The aim is to find the pressure at which the change in volume per atom of HfC (rock salt) reaches -1.8 %, within 0.2 %. This is determined by calculations with PBEsol in Quantum ESPRESSO 7.5. Calculations can be carried out only at the following settings: 5, 10, 15 and 20 GPa.

A first calculation at 15 GPa gives a value of -5.2 %.

Since the value is too low and its dependence on the setting is not yet known, a further run is made at 5 GPa. It gives -1.9 %. This satisfies the tolerance. In total the search comprised two runs.